Search for the strain along [100] under uniaxial stress that brings the mean nearest-neighbour distance of Zn2Al3InO8 (Cm) to 1.9282 Å, within 0.0007 Å. The values are calculated with MACE-MPA-0 in MACE. The set of possible settings is fixed. It consists of -1, 0, +1 and +2 %.

The first run is at −1 %. It gives 1.9235 Å. Because stretching a crystal usually moves its atoms apart and the current value is too low, the next setting to try is +1 %. This yields 1.9325 Å. By a linear estimate the target lies near 0.0 %. The nearest setting available is 0 %. Result: 1.9281 Å. The result is close enough to the target 1.9282 Å. No further run is needed.